At what strain along [001] under uniaxial stress does Pb4Se3S (P4/mmm) reach a maximum zone-centre phonon frequency without LO shift of 209.28 cm⁻¹, within 4.00 cm⁻¹? Calculations with PBEsol in GPAW 26.7.0 can answer that, as follows. Of all the settings one might want, only -4.5, -3, -1.5 and 0 % can actually be computed.

I started at -1.5 %, which gives 184.92 cm⁻¹. The value is below the target. With only one point the direction is unknown, so I tried 0 % next, which gives 169.95 cm⁻¹.

From a straight line through the two most recent results, the target should be at about -3.9 %. The run at -4.5 %, as close as possible to that, gives 219.98 cm⁻¹. A straight line through the last two runs reaches the target at about -3.5 %. The nearest available setting is -3 %, which gives 201.73 cm⁻¹. No setting hits the target. The target of 209.28 cm⁻¹ lies between the results for -4.5 % and -3 %, which are neighbouring settings, but neither result is within tolerance. The closest is -3 %, with 201.73 cm⁻¹. A straight line between the two results reaches the target at about -3.6 %.